The volume per atom of WMoSe2S2 (P-6m2) should come to 18.4 Å³, give or take 0.1 Å³. We vary the biaxial strain in the (0001) plane and compute the volume per atom with MACE-MPA-0+D3(BJ) in MACE. We can only run the calculations at -4.5, -3, -1.5 and 0 %.

A first calculation at 0 % returns 19.2 Å³.

So far the result is too high. We know that stretching a crystal usually gives it more volume. This points to -1.5 %, which gives 18.8 Å³.

The linear estimate is about -3.0 %. We use -3 %, the nearest setting, and obtain 18.4 Å³.

This lies within the tolerance of the target. The search took three runs.